Question: at what pressure is the density of NaCl (rock salt) equal to 2.337 g/cm³, within 0.020 g/cm³? Method: PBEsol calculations with Quantum ESPRESSO 7.5. The choice is limited to 0, 2, 4 and 6 GPa, the only settings at which runs can be made.

We start at 4 GPa and get 2.472 g/cm³. Because pressure raises the density, a value that is too high points to 0 GPa. That run gives 2.198 g/cm³.

A straight line through the last two runs reaches the target at about 2.0 GPa. The nearest available setting is 2 GPa, which gives 2.348 g/cm³. The result is within the tolerance, so no more runs are needed. The search took three runs.